Which of 9 crystals of space group Pmmm that contain phosphorus has a lattice parameter c of 6.475 Å, within 0.060 Å? We calculate the lattice parameter c with PET-OMat-S in UPET, one candidate at a time.

Known in advance: the mean atomic mass of each candidate. Here it is:

| candidate | mean atomic mass (u) |
|---|---|
| LiLaGeP2 | 56 |
| LiLaSnP2 | 65 |
| Ta3NbP4 | 95 |
| LiLaCdP2 | 64 |
| Tl2Pt10AsP | 176 |
| CaLiAlP2 | 27 |
| Li5MoAsPN | 28 |
| Sr2Tl2PN | 105 |
| LiLaPbP2 | 83 |

In crystals of space group Pmmm that contain phosphorus, mean atomic mass and lattice parameter c mostly rise together: a higher mean atomic mass goes with a larger lattice parameter c. Earlier results show this, and we use it here. First candidate: LiLaGeP2. Result: 5.867 Å. Since the result is too low, we choose a crystal with a higher mean atomic mass. This is Ta3NbP4, at 95 u. Its result is 7.149 Å. The result is above the target. Next: a crystal with a lower mean atomic mass, namely LiLaCdP2 (64 u). Result: 6.001 Å. From a straight line through the two most recent points, a mean atomic mass of about 77 u is expected to meet the target. Among those left, LiLaPbP2 (83 u) is nearest, and its result is 6.507 Å. The result is within the tolerance of the target. We have found the crystal.